In this example we had 15 crystals of space group I4cm and wanted to find one with a formation energy of -2.40 eV/atom, within 0.05 eV/atom. We calculated the formation energy with PBE+U in VASP, one candidate at a time. The following table shows the volume per atom for each candidate, taken from earlier calculations.

\begin{tabular}{lr}
\hline
candidate & volume per atom (Å³) \\
\hline
Mg2MnAs2O9 & 14.6 \\
SrAl2Fe2O6 & 15.1 \\
Co3P2O9 & 13.2 \\
MnZn2P2O9 & 13.5 \\
VZn2As2O9 & 14.8 \\
VCo2P2O9 & 13.4 \\
VMn2P2O9 & 14.4 \\
CaCo2B2O6 & 11.1 \\
Mn2FeAs2O9 & 15.7 \\
MnHg2As2O9 & 16.3 \\
FeCo2As2O9 & 14.8 \\
MnZn2As2O9 & 14.9 \\
Mg2VAs2O9 & 14.8 \\
Mg2VP2O9 & 13.3 \\
VNi2P2O9 & 12.9 \\
\hline
\end{tabular}

Among crystals of space group I4cm, a larger volume per atom had mostly gone together with a higher formation energy in earlier results. This pattern helped us decide which candidate to try.

We began with Mn2FeAs2O9 and obtained a formation energy of -1.68 eV/atom.

Since the value was too high, the next candidate needed a smaller volume per atom. We took MnZn2P2O9 (13.5 Å³), which gave -2.19 eV/atom.

From a linear estimate through the last two points, the target lay near a volume per atom of 12.6 Å³. The nearest candidate left was VNi2P2O9, with 12.9 Å³. Its result was -2.29 eV/atom.

Too high. We moved to a crystal with a smaller volume per atom and chose CaCo2B2O6, at 11.1 Å³. Its result was -2.37 eV/atom.

That was close enough, and we had found the crystal we were after.